Calculations with PET-MAD-S 1.6 in UPET 0.3.1, one candidate at a time, should find which of 12 films with (11-20) faces has a surface energy of 0.505 J/m² within 0.080 J/m². Earlier calculations give the mean nearest-neighbour distance of each candidate, as the following table lists.

| candidate | crystal structure | film | mean nearest-neighbour distance (Å) |
|---|---|---|---|
| SrPdP(11-20) | P6_3/mmc | 4.1 Å | 2.5308 |
| Hf4CN3(11-20) | R-3m | 6.4 Å | 2.1508 |
| AlCuTe2(11-20) | R-3m | 4.0 Å | 2.4743 |
| Ti(11-20) | P6/mmm | 4.6 Å | 2.6752 |
| AlGaAu(11-20) | R-3m | 8.5 Å | 2.5973 |
| Ta2CN(11-20) | P3m1 | 6.5 Å | 1.9988 |
| AlAgS2(11-20) | P3m1 | 12.2 Å | 2.3457 |
| GeSn4Te4Se(11-20) | R3m | 4.3 Å | 2.8378 |
| B3SbAsP(11-20) | P3m1 | 6.8 Å | 2.0107 |
| Pb4SeS3(11-20) | R-3m | 8.4 Å | 2.7500 |
| In2SbAs(11-20) | R3m | 6.7 Å | 2.6798 |
| SnPb2Se2S(11-20) | P3m1 | 4.3 Å | 2.7153 |

Earlier results for films with (11-20) faces show that those with a larger mean nearest-neighbour distance mostly have a lower surface energy, and this guides the choice of the next candidate.

A first calculation for SnPb2Se2S(11-20) yields 0.181 J/m². A smaller mean nearest-neighbour distance should raise the value, so we try AlGaAu(11-20) (2.5973 Å) and find 1.078 J/m². A linear estimate from the last two results points to a mean nearest-neighbour distance near 2.6727 Å. The closest remaining candidate is Ti(11-20) (2.6752 Å), which yields 2.144 J/m². With Ti(11-20), the result departs from the target despite the rule of thumb, so the mean nearest-neighbour distance alone does not settle it. Since the value is too high, we choose In2SbAs(11-20), with a larger mean nearest-neighbour distance of 2.6798 Å. The calculation gives 0.526 J/m². With this result, the search has found the crystal it needs.